At what pressure does MgGeN2 (P3m1) have a mean nearest-neighbour distance of 1.8716 Å, within 0.0010 Å? PBEsol runs in GPAW are used to find out. At 0, 2, 4, 6 and 8 GPa a run is possible, and at no other setting.

Run one: 6 GPa, giving 1.8659 Å. So far the result is too low, and pressure usually brings the atoms closer together. That points to 4 GPa, which gives 1.8715 Å. This lies within the tolerance. Done in two runs.